Search among crystals that contain magnesium for a target elastic constant C12

This entry searches 12 crystals that contain magnesium for one with an elastic constant C12 of 154 GPa, within 4 GPa. Candidates are calculated one by one with PBEsol in VASP.

The table below gives the formation energy of every candidate. These values come from earlier calculations.

| candidate | formation energy (eV/atom) |
|---|---|
| MgHg2Te3 (P3m1) | -0.3626 |
| Mg2Sc6O (Fm-3m) | -0.6900 |
| Mg2SiGeO6 (R3) | -2.5628 |
| Mg6ZnO7 (I4/mmm) | -2.6204 |
| Mg2AlAuTe4 (I-42m) | -0.5154 |
| MgAl4HgO8 (F-43m) | -2.6607 |
| MgZn2O3 (P-3m1) | -1.8637 |
| MgS (wurtzite) | -1.4223 |
| MgHg2S3 (I-4m2) | -0.5822 |
| MgHgTe2 (P6_3mc) | -0.4710 |
| Mg2SiSnN4 (I-4) | -0.8577 |
| MgCdSe2 (P-6m2) | -0.8185 |

For crystals that contain magnesium, earlier results indicate that the elastic constant C12 is mostly lower where the formation energy is higher. The search uses this to decide which candidate to try.

MgZn2O3 is calculated first. It gives 121 GPa.

This is too low. The next candidate is Mg2SiGeO6, whose formation energy is lower, at -2.5628 eV/atom. It gives 144 GPa.

Too low. Next is a crystal with a lower formation energy, MgAl4HgO8 at -2.6607 eV/atom. Result: 155 GPa.

This is the crystal searched for. The search ends.